### Which of the films that contain arsenic has the electron affinity we want

Among 15 films that contain arsenic, which one has an electron affinity of 4.8 eV, within 0.1 eV? We calculate the electron affinity one candidate at a time with PBE in GPAW. The geometries used here come from an earlier relaxation with PBEsol.

Each candidate's band gap is already known from earlier calculations, and the table below lists them:

| candidate | crystal structure | film | band gap (eV) |
|---|---|---|---|
| Al2AsP(11-20) | R3m | 9.9 Å | 0.8 |
| Ga3AsP2(11-20) | P3m1 | 7.8 Å | 1.1 |
| InAs(110) | zinc blende | 10.8 Å | 0.7 |
| In3SbAs2(11-20) | P3m1 | 6.6 Å | 0.4 |
| SrZn2SbAs(11-20) | P3m1 | 4.3 Å | 1.5 |
| AgAsO2(001) | C2 | 18.9 Å | 2.3 |
| MgSiAs2(11-20) | – | 10 Å, As at the surface | 0.4 |
| Al2InAsP2(100) | Imm2 | 8.0 Å | 1.3 |
| GaTlAsP(11-20) | P3m1 | 4.1 Å | 1.7 |
| Ga5As3P2(100) | Imm2 | 7.9 Å | 1.1 |
| AlInAsP(010) | Pm | 18.4 Å | 1.0 |
| BAs(110) | zinc blende | 6.8 Å | 0.4 |
| GaIn2As3(11-20) | P3m1 | 8.4 Å | 1.0 |
| Ga3As2P(100) | Imm2 | 5.9 Å | 0.3 |
| Ga3SbAs2(100) | I-4m2 | 8.2 Å | 0.7 |

Earlier results for films that contain arsenic show that a larger band gap mostly goes with a smaller electron affinity, and we use that to pick the next candidate.

1. Our first pick is Ga3AsP2(11-20). It comes out at 4.1 eV.
2. Since that is too low, In3SbAs2(11-20), with a smaller band gap of 0.4 eV, is next. Result: 4.3 eV.
3. We're below the target, so we pick Ga3As2P(100), whose band gap of 0.3 eV is smaller. That gives 4.8 eV.

So this is the crystal we were looking for.